Among 13 crystals that contain barium, we look for one whose formation energy equals −0.67 eV/atom within 0.10 eV/atom. Quantum ESPRESSO calculates the formation energy at the PBEsol level for one candidate at a time. For each candidate, the mean nearest-neighbour distance is known from earlier calculations and appears in the following table.

```
candidate,structure,mean nearest-neighbour distance (Å)
BaSrTa2O6,Fm-3m,2.19
Ba2LaNbO6,C2/m,2.17
BaSrZr2O6,Cmmm,2.21
BaPt,NiAs type,2.95
BaHgTe2,R-3m,3.18
Ba4SeO3,Pm-3m,2.94
Ba4Te3S,Pm-3m,3.41
BaSrZrHfO6,Pmmm,2.24
BaZr2SnO6,Pmm2,2.15
BaHfSO2,P4/mmm,2.36
Ba2SrF6,P-3m1,2.57
Ba2In2O5,I4/mmm,2.27
BaCaZr2O6,Pmm2,2.15
```

Earlier results for crystals that contain barium show that a larger mean nearest-neighbour distance mostly goes with a higher formation energy. This guides the choice of the next candidate. The first candidate is Ba2LaNbO6, with a formation energy of −3.11 eV/atom. Below target. Next comes BaHgTe2, with a larger mean nearest-neighbour distance (3.18 Å), and the result is −0.75 eV/atom. This crystal satisfies the target of −0.67 eV/atom within the tolerance, and the search closes after two runs.